## Searching among crystals that contain tantalum for a given Debye temperature

Calculations with PET-OMAD-S, carried out in UPET for one candidate after another, are used to find which of 8 crystals that contain tantalum has a Debye temperature of 679 K within 9 K. The table below lists the mean atomic mass of each candidate, which is already known.

| candidate | structure | mean atomic mass (u) |
|---|---|---|
| Zr2HfTaN4 | P3m1 | 74.7 |
| Ti3TaNb2C6 | P2/m | 48.5 |
| TaNbCN | P4/mmm | 75.0 |
| Ti2TaRu3 | P4/mmm | 96.6 |
| TaNbW2C2N2 | Pm | 86.7 |
| TaMoN2 | P4/mmm | 76.2 |
| TaNbN2 | P-6 | 75.5 |
| Ta5Sb3As | Cm | 149.4 |

Within crystals that contain tantalum, earlier results show the Debye temperature mostly falling as the mean atomic mass rises, so that a higher mean atomic mass points to a lower Debye temperature. This guides the selection.

The search starts with Zr2HfTaN4. Its Debye temperature is 536 K.

Below the target as it is, this result calls for a crystal with a lower mean atomic mass. The choice falls on Ti3TaNb2C6, with 48.5 u, which gives 683 K.

With this result inside the tolerance, the search among the crystals stops here.